### Exercise: setting the volume per atom of ZrTi3Si4 (Pmmm) by changing the biaxial strain in the (010) plane

We want to know at which biaxial strain in the (010) plane the volume per atom of ZrTi3Si4 (Pmmm) comes to 15.48 Å³, allowing 0.01 Å³ either way. PET-OMat-S calculations in UPET will tell us. The available runs cover -0.8, 0, +0.8 and +1.6 %, and no other settings.

We start at +0.8 % and get 15.60 Å³. So far the value is too high. Since stretching a crystal usually gives it more volume, the next run uses −0.8 %, which gives 15.48 Å³. The result is within the tolerance, and the search is finished after two runs.